Adjusting pressure to set the density of TaVSe5 (I4mm)

Target: a density of 4.088 g/cm³ (tolerance 0.010 g/cm³) for TaVSe5 (I4mm), adjusted through the pressure. Method: MACE-MPA-0, MACE. Calculations are available only at 0, 0.5, 1 and 2 GPa.

At 0 GPa, the first calculation yields 3.974 g/cm³. It is known that pressure raises the density. As the value so far is too low, the next run used 1 GPa and yielded 4.081 g/cm³. With this result inside the tolerance, the search is complete. It required two runs.